### Band gap of GaN (wurtzite) as a function of shear strain between [11-20] and [0001]

The shear strain between [11-20] and [0001] required for GaN (wurtzite) to have a band gap of 3.63 eV, within a tolerance of 0.01 eV, is found through a series of G0W0@HSE06 calculations in VASP 6.6.1. Before these calculations, the structures had been relaxed using HSE06. Calculations are available only at the settings 0, +1.5, +3 and +4.5 %.

Starting at 0 %, the calculation returns 3.76 eV.

The value from the first run, made at the end of the available range, is too high. The search accordingly moves to the settings that remain on one side, beginning with +3 %, which gives 3.63 eV.

The result therefore matches the target of 3.63 eV within the tolerance, and no further runs are needed.